We have 12 crystals that contain zinc. We want one with a mean nearest-neighbour distance of 2.40 Å, give or take 0.04 Å. Each candidate is calculated in turn, using PBEsol in Quantum ESPRESSO.

Each candidate's mean atomic mass is known in advance. The table gives it:

| candidate | structure | mean atomic mass (u) |
|---|---|---|
| Zn6AlGa2BN8 | P1 | 37.87 |
| ZnPbS2 | P4/mmm | 84.17 |
| Zn6As3P | R-3m | 64.80 |
| CaZnAg | C2/m | 71.11 |
| ZnCu2O4 | I4_1/amd | 36.64 |
| ZnCd2Pt | P4/mmm | 121.32 |
| Zn4Te3Se | P-4m2 | 90.41 |
| MnZn4 | Im-3m | 63.29 |
| ZnGeS2 | R-3m | 50.53 |
| CdZnS2 | P6_3mc | 60.48 |
| ZnAl3GaCdO8 | R3m | 32.60 |
| Zn2PHO5 | P-1 | 26.97 |

In earlier results for crystals that contain zinc, mean atomic mass and mean nearest-neighbour distance mostly rise together. So we pick candidates by their mean atomic mass.

We begin with ZnCu2O4. Its calculated mean nearest-neighbour distance is 1.85 Å. Since the value is too low, a crystal with a higher mean atomic mass is chosen next. This is CaZnAg, with 71.11 u, and it gives 2.77 Å. A linear estimate gives a mean atomic mass of about 57.25 u. We choose CdZnS2, whose mean atomic mass of 60.48 u is the closest remaining. The calculation gives 2.37 Å. So this is the crystal that matches the target of 2.40 Å. The search ends.